There are 15 crystals that contain cobalt to choose from. We look for one with a volume per atom of 7.448 Å³, within 0.400 Å³. The volume per atom is calculated with PBEsol in VASP, one candidate at a time. The following table gives the known mean atomic mass of every candidate.

\begin{tabular}{lr}
\hline
candidate & mean atomic mass (u) \\
\hline
Co3PdSi8 (Pmmm) & 42.32 \\
GdMgCo4 (F-43m) & 69.55 \\
Li3TaCo2O6 (C2/m) & 34.64 \\
Co7Ag2Sn3 (P3m1) & 82.03 \\
Li2CoCl4 (Cmmm) & 30.66 \\
Co3NiCu3Ag (P-6m2) & 66.75 \\
CrFeCo3Cu3 (P-4m2) & 59.41 \\
Co3SnC (Pm-3m) & 61.50 \\
Sr2FeCoO6 (P4/mmm) & 38.60 \\
CoNi2Sn6 (Immm) & 98.73 \\
ZrCoH3 (Cmcm) & 30.64 \\
CoNi2 (CdI2 type) & 58.77 \\
CoNi2W2Si4 (P3m1) & 72.93 \\
CoOs (P-3m1) & 124.58 \\
FeCoBi2O6 (R3) & 62.87 \\
\hline
\end{tabular}

For crystals that contain cobalt, earlier results link two properties. A higher mean atomic mass mostly comes with a larger volume per atom. We pick candidates with this in mind.

First comes Co3NiCu3Ag. The calculated volume per atom is 11.580 Å³. The result is above the target. The next candidate should have a lower mean atomic mass. We take Li2CoCl4, whose mean atomic mass is 30.66 u. It gives 18.267 Å³. Here the rule of thumb does not hold. The result for Li2CoCl4 went the wrong way. The mean atomic mass is not the only thing that counts. We try further candidates. We are above the target. Next is ZrCoH3, with a lower mean atomic mass of 30.64 u. Its result is 7.628 Å³. The value agrees with 7.448 Å³ within the tolerance. So this crystal is the one we wanted.